### Selecting a crystal from crystals of space group Fm-3m by its mean nearest-neighbour distance

Among 12 crystals of space group Fm-3m, I look for one whose mean nearest-neighbour distance is 2.73 Å within 0.04 Å. Each candidate gets its own r2SCAN calculation in VASP 6.6.1.

For every candidate, the mean atomic mass is known in advance and given below.

| candidate | mean atomic mass (u) |
|---|---|
| Cs2CoF6 | 48.7 |
| CaNb2O6 | 35.8 |
| TaFePb2O6 | 74.7 |
| Cs2HfI6 | 134.0 |
| K2AgSbI6 | 106.9 |
| K2TaCl6 | 52.4 |
| Ba2TiPbO6 | 62.6 |
| Na3InF6 | 29.8 |
| Sr2HfCrO6 | 50.2 |
| Na2YAgBr6 | 72.2 |
| Li8ICl7 | 26.9 |
| K2PtBr6 | 83.6 |

Earlier results for crystals of space group Fm-3m show that those with a higher mean atomic mass mostly have a larger mean nearest-neighbour distance. I use this to choose the next candidate. First I calculate Li8ICl7 and get 2.57 Å. Too low, so I move to a higher mean atomic mass and pick CaNb2O6 (35.8 u). The result is 2.08 Å. The rule of thumb fails for CaNb2O6: its result is further from the target. So the mean atomic mass does not settle it, and I keep searching. Since the value is too low, we try K2PtBr6, which has a higher mean atomic mass (83.6 u). It gives 2.75 Å. With this crystal the search is complete after three runs.